**Identifying a crystal with a required density of states near the Fermi level among films that contain tantalum**

This section describes a search among 9 films that contain tantalum for a density of states near the Fermi level of 0.431 states/eV per atom (tolerance 0.030 states/eV per atom). Candidates were calculated sequentially with PBEsol in VASP 6.6.1. Earlier calculations provide the mean nearest-neighbour distance for every candidate. These values are collected in the following table.

```
candidate        crystal structure                     film  mean nearest-neighbour distance (Å)
HfTa2C3(001)                I4/mmm                   13.5 Å                               2.1879
Ta7Nb2W5(100)                    –  11 Å, Nb at the surface                               2.7279
TaPtSi2(100)                Pmn2_1                    5.2 Å                               2.4498
Ta2In3(110)                      –  13 Å, Ta at the surface                               2.9035
TaWSi(010)                       –   9 Å, Ta at the surface                               2.5342
TiTaMo2(010)                  Imm2                    8.9 Å                               2.6254
TaW(100)                      C2/m                    6.4 Å                               2.6592
TiTaSi2Ge2(110)               F222                    8.4 Å                               2.5431
HfTaSi(010)                   Pnma                    5.4 Å                               2.6240
```

Earlier results for films that contain tantalum show that those with a larger mean nearest-neighbour distance mostly have a higher density of states near the Fermi level, and this trend was used to guide the choice of candidates.

For HfTaSi(010), taken first, the result is 0.909 states/eV per atom. This is too high, so a crystal with a smaller mean nearest-neighbour distance was chosen next: TaPtSi2(100), with a mean nearest-neighbour distance of 2.4498 Å. It gives 0.532 states/eV per atom. Since the result is too high, a candidate with a smaller mean nearest-neighbour distance was selected, namely HfTa2C3(001) (2.1879 Å), which gives 0.325 states/eV per atom. After three runs, the search was stopped without a match. On the basis of the results obtained and the rule used to guide the search, the crystal sought should have a mean nearest-neighbour distance between 2.1879 Å and 2.4498 Å, but none of the untried candidates falls within this range. The closest value found was that of TaPtSi2(100), at 0.532 states/eV per atom.